Which of 15 crystals of space group P4/mmm has a density of 11.4 g/cm³, within 0.3 g/cm³? The density is calculated for one candidate at a time with MACE-MPA-0 in MACE. The following table shows each candidate with its known mean atomic mass.

| candidate | mean atomic mass (u) |
|---|---|
| Zn2Fe6BN | 49.06 |
| Ca2TaRuO6 | 45.82 |
| HfNbSn2O6 | 60.48 |
| LiZr2AsO6 | 36.03 |
| HfTaSiC | 99.88 |
| TaAlGe2O6 | 44.92 |
| Ba2CeZrO6 | 60.20 |
| Ge2Sn2Te3Se | 105.56 |
| SrHf2PbO6 | 74.78 |
| Sr2NbGaO6 | 43.39 |
| Ca3GaN3 | 33.14 |
| Fe2NiPd | 69.20 |
| LuTaGe2O6 | 59.72 |
| FeCoPt2 | 126.23 |
| AlNi2Si | 43.11 |

To decide which candidate to try, we use what is known about crystals of space group P4/mmm. Earlier results show that those with a higher mean atomic mass mostly have a higher density.

1. Candidate 1 is SrHf2PbO6, with a calculated density of 8.7 g/cm³.
2. To raise the result, we choose a higher mean atomic mass. The candidate HfTaSiC (99.88 u) gives 11.2 g/cm³.

The result lies within the tolerance around the target, which makes this crystal the answer to the search.